Which of 11 crystals that contain aluminium has a minimum direct gap of 2.3 eV, within 0.1 eV? You calculate the minimum direct gap for one candidate at a time with evGW0@PBEsol in VASP. All calculations use geometries relaxed beforehand with r2SCAN.

The table below lists the mean atomic mass of every candidate, which is already known.

| candidate | structure | mean atomic mass (u) |
|---|---|---|
| Al3InN4 | P3m1 | 31.47 |
| GaAl3N4 | P3m1 | 25.84 |
| GaAl3N4 | P-43m | 25.84 |
| AlGaIn2P4 | R3m | 56.28 |
| AlGaIn2N4 | R3m | 47.80 |
| AlSe | Pnnm | 52.98 |
| Sc2AlInN4 | Cm | 35.97 |
| GaAl3As4 | P-43m | 56.29 |
| AlGa2As2P | Imm2 | 57.87 |
| Al3GaSb4 | P-43m | 79.71 |
| ScAl3N4 | P3m1 | 22.74 |

For crystals that contain aluminium, previous calculations show that mean atomic mass and minimum direct gap mostly move in opposite directions. A higher mean atomic mass thus points to a smaller minimum direct gap, and we choose accordingly. The search begins with ScAl3N4. The calculation yields a minimum direct gap of 4.7 eV. To bring the value down, you take AlSe, with a higher mean atomic mass (52.98 u), and obtain 2.6 eV. A straight line through the last two results puts the target at a mean atomic mass of about 57.30 u. Of the candidates left, AlGa2As2P comes nearest with 57.87 u, and it gives 2.3 eV. That matches the target of 2.3 eV, and the search ends after three runs.